In this part I wanted to find out at which biaxial strain in the (100) plane the mean nearest-neighbour distance of YSc2N3 (P4/mmm) reaches 2.251 Å, within 0.002 Å. To answer this I ran calculations with PBEsol in SIESTA. Only -1.5, -0.75, 0, +0.75 and +1.5 % could be used as settings in my runs.

For a starting point I chose −0.75 %. This gave 2.242 Å. Because stretching a crystal usually moves its atoms apart, and my value was too low, I tried +0.75 % next and obtained 2.258 Å.

A linear estimate from the last two runs put the target at about +0.09 %. I could not use that value exactly, so I ran 0 % instead and obtained 2.250 Å. Because this result is within the tolerance of the target, I did not need any further runs.